Here is the question. At which biaxial strain in the (001) plane does the mean nearest-neighbour distance of NiIrGe2 (P2_1/c) reach 2.3895 Å, within 0.0006 Å? We answer it with r2SCAN calculations in VASP. Nothing between the listed points is computed. The available settings are -2.25, -1.5, -0.75 and 0 %.

We start at -2.25 %. The result is 2.3855 Å. Right now we are too low. From physics, stretching a crystal usually moves its atoms apart. So the next run should use -0.75 %. That run gives 2.3939 Å. Use the last two points for a linear estimate. That gives about -1.54 %. The available setting nearest to it is -1.5 %, with 2.3896 Å. This meets the target 2.3895 Å within the tolerance. No more runs are needed.

This table puts every run from the text in one place. It keeps the order in which they ran.

| strain (%) | mean nearest-neighbour distance (Å) |
|---|---|
| -2.25 | 2.3855 |
| -0.75 | 2.3939 |
| -1.5 | 2.3896 |